The task is to pick out, from 10 crystals that contain magnesium, a crystal whose band gap is 3.596 eV within 0.200 eV. Each candidate is calculated in turn with PBE, using ABINIT. From earlier calculations, the mean nearest-neighbour distance of each candidate is already known. Here they are:

```
candidate           mean nearest-neighbour distance (Å)
NaMgVO4 (Cmcm)                                   1.8370
MgZnF4 (I4_1md)                                  2.0297
MgSe (zinc blende)                               2.5969
MgTiO3 (R3c)                                     1.8979
MgCdTeS (R3m)                                    2.6263
LiMg (P4/mmm)                                    2.9762
LuYMgOs (F-43m)                                  3.0332
CaMg3F8 (Pm-3m)                                  2.2123
MgZn2TeS2 (P3m1)                                 2.4495
Mg3ZnO4 (Cm)                                     1.9895
```

Among crystals that contain magnesium, a larger mean nearest-neighbour distance has mostly gone with a smaller band gap in earlier results. That helped decide which candidate to try.

I started with MgZn2TeS2, which gave 0.480 eV. The value is too low, so the next choice was NaMgVO4, whose mean nearest-neighbour distance is smaller at 1.8370 Å. It came out at 3.598 eV. Since that is close enough to 3.596 eV, this crystal is the one the search was meant to find, and the search ends after two runs.